## Search over biaxial strain in the (0001) plane for a chosen strain normal to the plane of CsRe2BiO8 (P-3m1)

For CsRe2BiO8 (P-3m1), the biaxial strain in the (0001) plane giving a strain normal to the plane of 4.032 %, to within 0.400 %, was sought through a series of calculations with PBEsol in VASP 6.6.1. Only the settings -3, -1.5, +1.5 and +3 % were open to calculation.

The run at +1.5 % came first and gave -1.682 %. -1.5 % was tried next and gave 1.861 %. It had been chosen because the value was too low and because a crystal that is stretched in a plane usually gets thinner across it. From the last two runs, a linear estimate placed the target at roughly -3.3 %. The nearest setting available was -3 %, which gave 3.827 %. The target of 4.032 % was thereby met within the tolerance, and the search ended after three runs.